## Tuning the mean nearest-neighbour distance of Ti2GeC (P6_3/mmc) by strain along [0001] under uniaxial stress

We want the strain along [0001] under uniaxial stress at which Ti2GeC (P6_3/mmc) has a mean nearest-neighbour distance of 2.2635 Å, with a tolerance of 0.0006 Å. Each run is a PBEsol calculation in VASP 6.6.1. Runs can be done at -1.5, -0.75, 0, +0.75 and +1.5 %, and at no other setting.

Starting at 0 %, the calculation gives 2.2590 Å. The next run uses +1.5 % and gives 2.2653 Å. This choice follows from two facts: the value so far is too low, and stretching a crystal usually moves its atoms apart.

A linear estimate from the last two runs puts the target near +1.07 %. We use the closest available setting, +0.75 %. It gives 2.2621 Å. The search ends without a match. The target of 2.2635 Å lies between the results for the neighbouring settings +0.75 % and +1.5 %, but neither result is within the tolerance. The closer of the two is +0.75 %, with 2.2621 Å. A straight line between the two results reaches the target at about +1.08 %.